# Matching a required bulk modulus within a set of crystals that contain gallium

Which of 12 crystals that contain gallium has a bulk modulus of 54.8 GPa, within 4.0 GPa? The bulk modulus is calculated with SevenNet-0 in SevenNet 0.13.0, one candidate at a time. Table of formation energies for the candidates, taken from earlier calculations:

| candidate | formation energy (eV/atom) |
|---|---|
| AlGaIn3P5 (C222_1) | -0.33 |
| AlGa2P2N (Imm2) | -0.41 |
| AlGa3In6P10 (C2) | -0.30 |
| MgZnAl3GaO8 (R3m) | -2.62 |
| AlGaCu2O4 (P-3m1) | -1.73 |
| AlGaIn2Se6 (Cm) | -0.55 |
| Ga5Sb2AsP2 (Cm) | -0.26 |
| Ga2AsP (R3m) | -0.38 |
| Al3Ga2As4P (R3m) | -0.46 |
| Ga4As3P (Amm2) | -0.37 |
| Ga2Cd3O6 (R3m) | -1.31 |
| Al3GaSb2As2 (Pm) | -0.30 |

Earlier results for crystals that contain gallium show that those with a higher formation energy mostly have a lower bulk modulus. Used this to choose the next candidate. For Ga2Cd3O6, taken first, the calculated bulk modulus is 117.1 GPa. Result above target. Next candidate AlGa3In6P10, whose formation energy of -0.30 eV/atom is higher. It gives 62.5 GPa. Since the last result is too high, tried Ga5Sb2AsP2 (a higher formation energy, -0.26 eV/atom) and got 53.9 GPa. This crystal meets the target of 54.8 GPa. Search ended after three runs.